# Matching a target formation energy within crystals of space group Pmm2 that contain silicon

Using r2SCAN in VASP 6.6.1, the formation energy was computed candidate by candidate to find, among 11 crystals of space group Pmm2 that contain silicon, one at -0.2820 eV/atom within 0.0100 eV/atom. Earlier calculations had provided the mean nearest-neighbour distance for every candidate, as summarised in the following table.

```
candidate      mean nearest-neighbour distance (Å)
TiNbSiGe                                      2.60
TaNbSiC                                       2.37
Si3Ge5                                        2.40
Ti2NbWSi4                                     2.60
GeSiC2                                        1.78
TiMoSi2                                       2.61
Ni8SiGe3                                      2.34
SiGe                                          2.38
ZrMoSi2                                       2.62
TiTa2MoSi4                                    2.59
CoNi2PdSi2Ge2                                 2.36
```

Earlier results for crystals of space group Pmm2 that contain silicon showed that those with a larger mean nearest-neighbour distance mostly had a lower formation energy. This trend guided the choice of candidates. The search started with GeSiC2 and obtained 0.6995 eV/atom. Since the value exceeded the target, the next candidate was chosen with a larger mean nearest-neighbour distance. The calculation for TiTa2MoSi4 (2.59 Å) yielded -0.2884 eV/atom. This crystal was therefore identified as the one sought, and the search ended after two runs.